In search of the right thickness of a film with (110) faces: the density of states near the Fermi level of Ca (fcc)

My question here is simple: what thickness of a film with (110) faces brings the density of states near the Fermi level of Ca (fcc) to 1.38 states/eV per atom, give or take 0.01 states/eV per atom? To find out, I ran PBE+D3(BJ) calculations in GPAW 26.7.0. The geometries were relaxed beforehand, using PBEsol. The settings available to me were limited to 5.8, 9.6, 13.5 and 17.4 Å.

My first run, at 5.8 Å, gives 1.62 states/eV per atom.
At the edge of the available range, the first setting gives a value above the target. The search is thus restricted to one side. Setting 9.6 Å is tried next and yields 1.47 states/eV per atom.
Still not there, although the trend is right. A step further, to 13.5 Å, gives 1.38 states/eV per atom.
Since this is within the tolerance, there was no need for another run.